# Ir (fcc): the biaxial strain in the (001) plane that gives a chosen Fermi velocity

For Ir (fcc), the biaxial strain in the (001) plane is sought at which the Fermi velocity equals 7.36 ×10⁵ m/s to within 0.06 ×10⁵ m/s. The runs use optB86b-vdW in VASP 6.6.1. Calculations can be done at -3, -1.5, 0, +1.5 and +3 % and at no other setting.

At 0 %, the first run gives 7.78 ×10⁵ m/s. The value is too high. Since a single run does not show the direction, a second one follows at −3 % and gives 8.01 ×10⁵ m/s.

The last step went the wrong way, so the next run is at +1.5 %, on the other side. It gives 7.53 ×10⁵ m/s. By a linear estimate from the last two runs, the target lies at about +3.1 %. The next run is at +3 %, the nearest available setting, and gives 7.23 ×10⁵ m/s. The results for the adjacent settings +1.5 % and +3 % enclose 7.36 ×10⁵ m/s, yet each lies outside the tolerance. The closest result belongs to +3 % and amounts to 7.23 ×10⁵ m/s. Joining the two results by a straight line gives an estimate of about +2.4 % for the target.